### Which of the crystals that contain sulfur has the required Debye temperature

Given 12 crystals that contain sulfur, we look for one whose Debye temperature equals 391.34 K within 10.00 K, calculating candidates one by one with MACE-MPA-0 in MACE. Known values of the mean atomic mass for the candidates are as follows.

\begin{tabular}{lr}
\hline
candidate & mean atomic mass (u) \\
\hline
CaSnSO2 (P4/mmm) & 44.6 \\
ZrVS4 (Pc) & 45.1 \\
Sc2Ni3S2 (R-3m) & 47.2 \\
Li8Se3S (Pm-3m) & 27.0 \\
Cd4SnTeS4 (R3m) & 82.4 \\
Hg2SeS (R-3m) & 128.1 \\
Mg3TeSeS (Imm2) & 51.9 \\
GeSnTeS (R3m) & 87.8 \\
Lu2Y2S5O (C2) & 70.4 \\
MgHgS2 (P-4m2) & 72.3 \\
Hg3SeS2 (Cm) & 124.1 \\
AlGaS3 (R32) & 38.6 \\
\hline
\end{tabular}

The choice is guided by a trend seen in earlier results for crystals that contain sulfur: a higher mean atomic mass mostly comes with a lower Debye temperature.

The first candidate is Hg3SeS2. Its Debye temperature comes out as 149.35 K.

The result falls short of the target. We therefore choose Sc2Ni3S2, whose mean atomic mass is lower (47.2 u), and obtain 387.52 K.

The condition is satisfied, and the search is complete after two runs.